### The work function of films that contain carbon and the closest match to a target

A work function of 3.99 eV, within 0.05 eV, is the target for a search among 9 films that contain carbon. The calculations use PBEsol in VASP, one candidate after another. Earlier calculations give the mean nearest-neighbour distance of each candidate:

| candidate | crystal structure | film | mean nearest-neighbour distance (Å) |
|---|---|---|---|
| VC(001) | rock salt | 18.5 Å | 2.0196 |
| LiMoC2(11-20) | R-3m | 4.6 Å | 2.0289 |
| Si2GeSnC2(100) | I-4m2 | 6.9 Å | 2.0083 |
| TaNbC2(11-20) | R-3m | 9.4 Å | 2.1565 |
| LuNi2B2C(100) | I4/mmm | 5.1 Å | 1.8136 |
| GeC(001) | rock salt | 8.7 Å | 2.1162 |
| Zr2NbCN2(010) | Imm2 | 4.5 Å | 2.1604 |
| V2SiC(11-20) | R-3m | 4.3 Å | 2.0581 |
| Zr2TaC3(001) | I4/mmm | 6.9 Å | 2.2159 |

Earlier results for films that contain carbon show that those with a larger mean nearest-neighbour distance mostly have a smaller work function. This guides the choice among the candidates.

1. First comes Zr2TaC3(001). Its work function is 3.34 eV.
2. To raise the result, a crystal with a smaller mean nearest-neighbour distance is taken: GeC(001) (2.1162 Å). Its result is 4.51 eV.
3. A straight line through the last two results puts the target at a mean nearest-neighbour distance of about 2.1605 Å. Of the crystals left, Zr2NbCN2(010) comes nearest (2.1604 Å) and gives 2.77 eV.
4. A straight line through the two latest results gives about 2.1294 Å for the mean nearest-neighbour distance. The nearest candidate left, TaNbC2(11-20) at 2.1565 Å, gives 4.00 eV.

TaNbC2(11-20) meets the target with 4.00 eV, after four runs.